Target: a maximum gap near the Fermi level of 2.169 eV, within 0.100 eV. Candidates: 15 chlorine-doped crystals. Method: r2SCAN+D3(BJ) in the unnamed plane-wave code, one candidate at a time. The table lists the change in volume per atom of each candidate from earlier calculations.

| candidate | crystal structure | defect | change in volume (%) |
|---|---|---|---|
| MgZnCdO3 | P3m1 | Cl-doped, cell of 36 atoms | 3.055 |
| SnSeS | P3m1 | Cl-doped, cell of 36 atoms | 0.705 |
| ZrO2 | rutile | Cl-doped, cell of 24 atoms | 3.791 |
| K3Ta2NbO9 | P4/mmm | Cl-doped, cell of 60 atoms | 1.977 |
| Zn5HgSeS5 | P3m1 | Cl-doped, cell of 48 atoms | 1.446 |
| ZnS | P6_3mc | Cl-doped, cell of 36 atoms | 2.161 |
| Bi2Sb2Te5S | Pm | Cl-doped, cell of 40 atoms | 0.465 |
| WMoSe2S2 | Pm | Cl-doped, cell of 24 atoms | 0.051 |
| BiSb3Te5Se | R3m | Cl-doped, cell of 40 atoms | 0.717 |
| CdSn2O3 | C2/m | Cl-doped, cell of 36 atoms | 3.624 |
| ZnAg2SiS4 | Pc | Cl-doped, cell of 32 atoms | 1.810 |
| SnS2 | CdI2 type | Cl-doped, +1.6% biaxial strain in the (0001) plane, cell of 27 atoms | 1.174 |
| LiF | rock salt | Cl-doped, cell of 54 atoms | 4.474 |
| Sb2TeSe2 | R3m | Cl-doped, cell of 35 atoms | 1.237 |
| CdCu2SiS4 | Pmn2_1 | Cl-doped, cell of 32 atoms | 2.866 |

The search relies on a rule for chlorine-doped crystals. From earlier results, those with a larger change in volume per atom mostly show a larger maximum gap near the Fermi level.

The search begins with Cl-doped Bi2Sb2Te5S, which gives 0.614 eV.

This falls short. The next candidate, Cl-doped Zn5HgSeS5, has a larger change in volume per atom of 1.446 %. Its result is 1.080 eV.

A linear estimate from the last two results gives a change in volume per atom of about 3.739 %. The closest remaining candidate is Cl-doped ZrO2, at 3.791 %. The result is 3.897 eV.

A straight line through the last two results puts the target at a change in volume per atom of about 2.353 %. Among those left, Cl-doped ZnS comes nearest (2.161 %). It gives 2.457 eV.

A straight line through the last two results points to a change in volume per atom of about 1.835 %. So Cl-doped ZnAg2SiS4, with 1.810 %, is next. This gives 1.851 eV.

By a straight line through the last two points, the target lies at a change in volume per atom near 1.994 %. We pick Cl-doped K3Ta2NbO9, with 1.977 %. It gives 2.140 eV.

This crystal meets the target of 2.169 eV. The search ends here.